At what strain along [1-100] under uniaxial stress is the volume per atom of Si2Ge3Sn (P3m1) equal to 24.720 Å³, within 0.007 Å³? We answer with GFN1-xTB runs in tblite 0.8.0. The search is restricted to -1.5, -1, -0.5 and 0 %, since no other settings can be run.

We begin at 0 % and obtain 24.861 Å³.
Because stretching a crystal usually gives it more volume, a result that is too high calls for -1 % next. It gives 24.765 Å³.
The last two runs, joined by a straight line, meet the target at about -1.47 %. At -1.5 %, the nearest setting, the result is 24.718 Å³.
This is within the tolerance, and the search stops here, after three runs.